Determination of the pressure at which MgS (rock salt) attains a given band gap

For MgS (rock salt), the band gap depends on the pressure. The aim is to find the setting that gives 4.58 eV within a tolerance of 0.02 eV, and B3LYP calculations in VASP 6.6.1 are used for this. The crystal structures had been relaxed with PBEsol before these calculations were made. The settings at which a calculation may be performed are restricted to 0, 3, 6, 9 and 12 GPa.

At 0 GPa, the calculation yields 4.27 eV.

The first run was made at the extreme setting, and the value obtained is too low. Only settings on one side remain, so 3 GPa is taken next. It gives 4.36 eV.

From a linear estimate based on the last two results, the target should be reached near 10.3 GPa. The run is therefore made at 9 GPa, the closest setting available, and 4.51 eV is obtained.

The linear estimate from the last two runs is about 11.8 GPa. Since 12 GPa is the nearest available setting, it is chosen, and it gives 4.57 eV.

The result agrees with the target within the tolerance, so the search is stopped after four runs.